Runs with PBE+D3(BJ) in VASP 6.6.1 are to find the strain along [100] under uniaxial stress at which the band gap of W4Se7S (Cm) is 0.917 eV, within 0.010 eV. Settings other than -1.5, 0, +1.5 and +3 % cannot be run.

Run 1, at 0 %, gives 0.846 eV. Below target, direction unknown. Second run at +3 %: 0.989 eV.

The last two points, joined by a straight line, give about +1.5 %. Closest available is +1.5 %, giving 0.915 eV. The target of 0.917 eV is met within tolerance, so the search stops here.